## How to find the strain along [010] under uniaxial stress that gives Pd2Pt2SiGe (Cm) a wanted volume per atom

Our question is simple to state: what strain along [010] under uniaxial stress brings the volume per atom of Pd2Pt2SiGe (Cm) to 15.792 Å³, to within 0.006 Å³? Calculations with PBEsol in the unnamed plane-wave code will tell us. Runs are available at -2.4, -1.2, 0, +1.2 and +2.4 % and at no other settings.

A first calculation at 0 % yields 15.734 Å³. A value that is too low can be corrected with some basic physics: stretching a crystal usually gives it more volume. So we move to +1.2 %. This gives 15.762 Å³. From a linear estimate through the last two runs we get about +2.5 %, so we run at the nearest available setting, +2.4 %. It gives 15.790 Å³. This lies within the tolerance, so we are done.